For Mg4Zn3O7 (R3m), the minimum direct gap depends on biaxial strain in the (0001) plane. The aim is a value of 4.13 eV, within 0.01 eV. The calculations are done with mBJ in VASP. A separate method was used for the structures. They were relaxed with PBEsol first. The settings at which a calculation may be performed are restricted to -0.5, 0, +0.5 and +1 %.

The first result is 4.17 eV. It comes from the run at +0.5 %. The value is too high. With one run, the direction is open. A second run at −0.5 % yields 4.23 eV. A linear estimate from the last two runs points to about +1.17 %. The run at +1 % is the nearest possible. Its value is 4.14 eV. The target is met within the tolerance. That ends the search after three runs.